## Adjusting share of Pt replaced by Pd to reach a target Debye temperature in PtAs2 (Pa-3)

For PtAs2 (Pa-3), the share of Pt replaced by Pd is sought at which the Debye temperature equals 362 K to within 1 K. The Debye temperature is calculated with PBEsol using VASP 6.6.1. It should be recorded that runs were possible at 0, 25, 50, 75 and 100 % and at no other settings.

The series began at 25 %, with a result of 367 K. The value exceeds the target, and one run alone does not indicate the direction. A second run at 75 % gave 355 K. A linear estimate from the last two results places the target near 46 %. The run at 50 %, the closest setting available, gave 362 K. This result falls within the accepted tolerance around the target of 362 K. No further setting was tested.